**Finding a given ionisation energy among films with (110) faces**

The target is an ionisation energy of 4.9 eV, within 0.1 eV. The candidates are 13 films with (110) faces. They are calculated one after the other with LDA in VASP 6.6.1.

Earlier calculations give the mean nearest-neighbour distance for each candidate. The values are listed below.

```
candidate      crystal structure                     film  mean nearest-neighbour distance (Å)
MgCd3O4(110)                   –  14 Å, Mg at the surface                                2.071
SiO2(110)                 rutile                   11.8 Å                                1.724
TiO2(110)               P4_2/mnm                   16.1 Å                                1.879
ScAlN2(110)               P4/mmm                   12.8 Å                                2.072
AlP(110)             zinc blende                    3.9 Å                                2.279
CsCl(110)              CsCl type                    8.4 Å                                3.413
InSb(110)            zinc blende                   11.4 Å                                2.787
HfO2(110)                 rutile                    6.8 Å                                1.968
ZrHfO4(110)               I4_1/a                    5.3 Å                                2.048
Na2S(110)           antifluorite                   15.8 Å                                2.729
Sc2Si2O7(110)               C2/m                   10.1 Å                                1.702
PbSe(110)                      –   9 Å, Pb at the surface                                2.846
ScInN2(110)               P4/mmm                    4.5 Å                                2.167
```

Earlier results for films with (110) faces show that a larger mean nearest-neighbour distance mostly goes with a lower ionisation energy. This guides the choice among these candidates. First comes Sc2Si2O7(110). The calculated ionisation energy is 7.5 eV. Above target. We move to a larger mean nearest-neighbour distance and calculate Na2S(110), at 2.729 Å. This gives 4.8 eV. Its result lies within the tolerance of the target value, 4.9 eV. This crystal is the one sought.